At which biaxial strain in the (001) plane does the minimum direct gap of Sr2LaNbO6 (Pmm2) reach 2.82 eV, within 0.02 eV? Calculations with PBEsol in VASP answer this. Only the settings -3, -1.5, 0, +1.5 and +3 % are available for runs.

First, a run at 0 %. It gives 2.67 eV. This is too low. One run does not show which way to go. So a second run is made at +1.5 %. It gives 2.57 eV. The last step went the wrong way. So the next run is at −3 %, on the other side. It gives 2.83 eV. This is within the tolerance, and the search ends.

Each run is listed in the table below, in sequence.

```
strain (%)  minimum direct gap (eV)
0                              2.67
1.5                            2.57
−3                             2.83
```